Screening crystals of space group R3 by minimum direct gap

We look for a crystal among 15 crystals of space group R3 whose minimum direct gap is 1.7 eV, within 0.1 eV. The minimum direct gap is calculated with PBEsol, using FLEUR MaX-R8.1, for one candidate after the other. Note the two steps: the structures were relaxed with PBE, and the properties were calculated afterwards with a different method.

Before the search begins, the mean atomic mass is known for every candidate. The table lists these values.

```json
[
  {"candidate": "Lu3GaO6", "mean atomic mass (u)": 69.1},
  {"candidate": "Al2GaInO6", "mean atomic mass (u)": 33.5},
  {"candidate": "YGa2InO6", "mean atomic mass (u)": 43.9},
  {"candidate": "Al3GaS6", "mean atomic mass (u)": 34.3},
  {"candidate": "LuAlGa2O6", "mean atomic mass (u)": 43.7},
  {"candidate": "MgCdPb2O6", "mean atomic mass (u)": 64.7},
  {"candidate": "AlIn3O6", "mean atomic mass (u)": 46.7},
  {"candidate": "YAl3O6", "mean atomic mass (u)": 26.6},
  {"candidate": "AlGa2InO6", "mean atomic mass (u)": 37.7},
  {"candidate": "ScAl2InO6", "mean atomic mass (u)": 31.0},
  {"candidate": "LuAl2GaO6", "mean atomic mass (u)": 39.5},
  {"candidate": "Ru4Si3Ge", "mean atomic mass (u)": 70.1},
  {"candidate": "Zn2GePbO6", "mean atomic mass (u)": 50.7},
  {"candidate": "GaBi3O6", "mean atomic mass (u)": 79.3},
  {"candidate": "GaIn3O6", "mean atomic mass (u)": 51.0}
]
```

Earlier results for crystals of space group R3 show that those with a higher mean atomic mass mostly have a smaller minimum direct gap. We use this to guide the choice of the next candidate.

The search starts with Zn2GePbO6, which gives 0.2 eV. That is too low. Moving to a lower mean atomic mass, we take Al2GaInO6, whose mean atomic mass is 33.5 u. Its result is 3.0 eV. Drawing a straight line through the previous two points, the target should be near a mean atomic mass of 41.5 u. The nearest remaining candidate is LuAl2GaO6, at 39.5 u, which gives 3.7 eV. Here the rule of thumb fails: the result for LuAl2GaO6 lies further from the target. Other things besides the mean atomic mass matter, and we go on. Since the result is above the target, we look for a higher mean atomic mass. YGa2InO6, at 43.9 u, gives 2.3 eV. From a linear estimate, a mean atomic mass of about 45.8 u should hit the target. Of the remaining crystals, AlIn3O6 is closest at 46.7 u, and its result is 1.6 eV. This result meets the tolerance, so this crystal is the one we wanted.